## Finding the shear strain between [1-100] and [11-20] that gives BN (wurtzite) the wanted minimum direct gap

We look for the shear strain between [1-100] and [11-20] that brings the minimum direct gap of BN (wurtzite) to 8.79 eV, to within 0.02 eV, calculating with r2SCAN in the unnamed plane-wave code. The settings available for the runs were 0, +1.12, +2.25 and +3.38 %, and no others.

We start at 0 %, which gives 9.00 eV. Because the starting setting was already at the edge of the range, a result that is too high leaves the search with only one direction to move in. Trying +2.25 % next gives 8.78 eV.

That is close enough to the target of 8.79 eV, and the search stops after two runs. Interpolation between the runs puts the point of exactly 8.79 eV at about +2.15 %.